The task: among 11 crystals that contain aluminium, find one with a Young's modulus of 158.8 GPa, within 6.0 GPa. Each candidate is calculated in turn with SevenNet-0 in SevenNet. Below is the mean nearest-neighbour distance of each candidate, taken from earlier calculations.

```
candidate	structure	mean nearest-neighbour distance (Å)
Al4AgRhRu2	R-3m	2.560
Al2In4Sb5P	P3m1	2.723
Ti3AlO6	R3	1.954
Nb2Al5Cu2Rh5	P4mm	2.587
Al3GaIn2N6	P1	1.955
AlIn2Cu3O6	C2/m	1.918
Al4Ni3Ag	P4/mmm	2.513
Al2Ga4SbN5	P3m1	2.026
Al4AsP3	Pm-3m	2.567
Al4SbAs3	P-43m	2.515
TiAlO3	R32	1.949
```

The choice is guided by earlier results. In crystals that contain aluminium, a larger mean nearest-neighbour distance mostly comes with a lower Young's modulus. For TiAlO3, the first candidate, the calculation gives 248.8 GPa. Too high. We move to a larger mean nearest-neighbour distance and pick Al4Ni3Ag (2.513 Å). The result is 96.0 GPa. This falls short. A smaller mean nearest-neighbour distance should help, so Al2Ga4SbN5 is tried. Its mean nearest-neighbour distance is 2.026 Å, its result 88.4 GPa. The result for Al2Ga4SbN5 moved away from the target. The rule of thumb failed here. Mean nearest-neighbour distance is not all that counts. The search goes on. Since the value is too low, a candidate with a smaller mean nearest-neighbour distance is chosen next. This is Ti3AlO6, whose mean nearest-neighbour distance is 1.954 Å, and its result is 159.4 GPa. Close enough. This is the crystal with a result near 158.8 GPa, and no more candidates are needed.